## Biaxial strain in the (100) plane as a control parameter for the density of GeSnSb4Te8 (Cm)

At which biaxial strain in the (100) plane does the density of GeSnSb4Te8 (Cm) reach 6.526 g/cm³, within 0.004 g/cm³? This section answers the question with PBE+D3(BJ) calculations in VASP. Calculations are available only at -1.5, -1, -0.5 and 0 %.

The initial run is made at 0 % and gives 6.501 g/cm³. It is known that stretching a crystal usually lowers its density. Given a result that is too low, the search continued with -1 %, which gave 6.555 g/cm³. A straight line through the previous two results crosses the target at about -0.46 %. Taking the nearest available setting, -0.5 %, yields 6.527 g/cm³. The value falls within the tolerance, which ends the search after three runs.